## Screening crystals of space group C2/m by formation energy

Goal: a formation energy of -0.810 eV/atom, to within 0.080 eV/atom. The candidates are 11 crystals of space group C2/m. HSE06 calculations in the unnamed plane-wave code are run for one at a time.

Each candidate comes with a known mean atomic mass:

<table>
<tr><th>candidate</th><th>mean atomic mass (u)</th></tr>
<tr><td>Y3Sc2AlN6</td><td>39</td></tr>
<tr><td>MgV2O6</td><td>25</td></tr>
<tr><td>GdGaO3</td><td>55</td></tr>
<tr><td>GeSn2Se4</td><td>89</td></tr>
<tr><td>MgVO2</td><td>27</td></tr>
<tr><td>CaAu2Sn2</td><td>134</td></tr>
<tr><td>Ba2Na4SrCaBi4</td><td>111</td></tr>
<tr><td>Al2GaCu3S6</td><td>42</td></tr>
<tr><td>MoP2</td><td>53</td></tr>
<tr><td>Zn2SeS</td><td>60</td></tr>
<tr><td>AlGa2Cu3O6</td><td>38</td></tr>
</table>

The choice is guided by earlier results. In crystals of space group C2/m, a higher mean atomic mass mostly comes with a higher formation energy.

First up: Zn2SeS, with a formation energy of -0.591 eV/atom. Above target, so the search turns to a lower mean atomic mass. MoP2 has 53 u and gives -0.577 eV/atom. For MoP2, the value went the wrong way. So mean atomic mass alone does not decide the result. We continue. We are above the target. We therefore move to a lower mean atomic mass. The candidate Al2GaCu3S6 has 42 u and gives -0.761 eV/atom. That is close enough to -0.810 eV/atom. The search ends after three runs.